The target is a mean nearest-neighbour distance of 2.2826 Å for Sn2SeS3 (C2), with a tolerance of 0.0060 Å. The setting to be varied is the share of Sn replaced by Ge. All runs use PBEsol in VASP. Only the settings 0, 25, 50, 75 and 100 % can be computed. Values between them are not available.

We begin at 0 %. The result is 2.4353 Å. The value from the first run is too high. That run used the outermost setting, so nothing lies further in that direction. We therefore turn to 25 %, and obtain 2.3567 Å. A straight line through the two latest results suggests about 49 %. Since 50 % is the nearest setting, we run there. It gives 2.2809 Å. That value falls within the tolerance, and the search stops here.

The table below lists all runs described above, in the order in which they were made.

<table>
<tr><th>share replaced (%)</th><th>mean nearest-neighbour distance (Å)</th></tr>
<tr><td>0</td><td>2.4353</td></tr>
<tr><td>25</td><td>2.3567</td></tr>
<tr><td>50</td><td>2.2809</td></tr>
</table>